We determine, through calculations with r2SCAN+D3(BJ) in VASP 6.6.1, the biaxial strain in the (0001) plane at which the mean nearest-neighbour distance of GePbP2 (P3m1) equals 2.3874 Å within 0.0010 Å. Because the runs could be performed only at -3.6, -2.4, -1.2 and 0 %, the search for the wanted value is restricted to these settings.

We begin at 0 %, which yields 2.4058 Å.
The value so far was too high. Because stretching a crystal usually moves its atoms apart, the next run used −1.2 %, which gave 2.3962 Å.
Drawing a straight line through the last two results places the target near −2.3 %. The run at −2.4 %, the nearest possible setting, gives 2.3873 Å.
The value is therefore acceptable, and the search concludes after three runs in total.